Runs with rev-vdW-DF2 in CP2K were carried out on KLiTe (P4/nmm) to find the biaxial strain in the (001) plane that gives a mean nearest-neighbour distance of 3.0925 Å, within 0.0009 Å. The choice of setting is confined to -1.5, 0, +1.5 and +3 %, as runs cannot be performed anywhere else.

A first run was made at -1.5 %, giving 3.0587 Å. The value obtained so far is too low. Since stretching a crystal usually moves its atoms apart, the next run is made with +1.5 %, which gives 3.0897 Å. Since the last step moved in the right direction but fell short, a run further on, at +3 %, was made and gave 3.0940 Å. No available setting meets the tolerance. The results for the neighbouring settings +1.5 % and +3 % enclose the target of 3.0925 Å, and the closer of the two is obtained with +3 %, at 3.0940 Å. Linear interpolation between them places the target at about +2.5 %.